### Target density of MnNi3 (Cu3Au type): scan over biaxial strain in the (111) plane

The task was to find the biaxial strain in the (111) plane at which the density of MnNi3 (Cu3Au type) reached 8.586 g/cm³, within 0.010 g/cm³. This was answered with calculations using PET-OMat-S in UPET. Runs could be carried out only at -0.5, 0, +0.5 and +1 %.

Starting at 0 %, the calculation returned 8.528 g/cm³. The result was too low, and it is known that stretching a crystal usually lowers its density. The search therefore moved to −0.5 %, which gave 8.592 g/cm³. This was close enough to the target, and we stopped the search at that point.